Young's modulus across crystals of space group P-4m2: locating a wanted value

This search goes through 8 crystals of space group P-4m2 to find one whose Young's modulus is 56 GPa, within 2 GPa. Candidates are run one at a time with SevenNet-l3i5 in SevenNet. Earlier calculations have already provided the mean nearest-neighbour distance of these candidates. They are listed here.

```
candidate   mean nearest-neighbour distance (Å)
Gd2O3                                      2.32
Ga2SbAs                                    2.56
Al2SbAs                                    2.57
Zn3Sn2PbP6                                 2.45
Co2NiIrGe2                                 2.37
GaInBi2                                    2.83
In2SbAs                                    2.76
LiInSe2                                    2.59
```

Earlier results for crystals of space group P-4m2 show that those with a larger mean nearest-neighbour distance mostly have a lower Young's modulus. This guides which candidate to try next. The search begins with Co2NiIrGe2, whose Young's modulus is 82 GPa. That is too high, so the next candidate has a larger mean nearest-neighbour distance: Al2SbAs, with 2.57 Å. It gives 60 GPa. Drawing a straight line through the last two results, we expect the target near a mean nearest-neighbour distance of 2.61 Å. The closest remaining candidate is LiInSe2 at 2.59 Å, which gives 37 GPa. The search ends here without a match. Judging from the results so far and the rule that guided the search, the crystal we want should have a mean nearest-neighbour distance between 2.57 Å and 2.59 Å, but none of the untried candidates falls in that range. The closest result was that of Al2SbAs, at 60 GPa.